Problem: at which pressure does the lattice parameter a of Mn3CdTe4 (P-3m1) reach 4.007 Å, within 0.008 Å? We answer this with PBE calculations in GPAW 26.7.0. Calculations are available only at the following settings: 0, 1.5, 3, 4.5 and 6 GPa.

To start, we try 0 GPa, which gives 4.167 Å. The value so far is too high. Because pressure usually shortens the lattice parameters, the next setting should lie on the side this indicates, so we try 3 GPa. It gives 4.085 Å. The linear estimate from the last two runs is about 5.9 GPa. Taking the nearest setting, 6 GPa, we find 4.011 Å. That value lies close enough to the target of 4.007 Å, and the search stops after three runs.

Gathered in one place, the runs of this exercise are listed below in the sequence in which they were made.

\begin{tabular}{lr}
\hline
pressure (GPa) & a (Å) \\
\hline
0 & 4.167 \\
3 & 4.085 \\
6 & 4.011 \\
\hline
\end{tabular}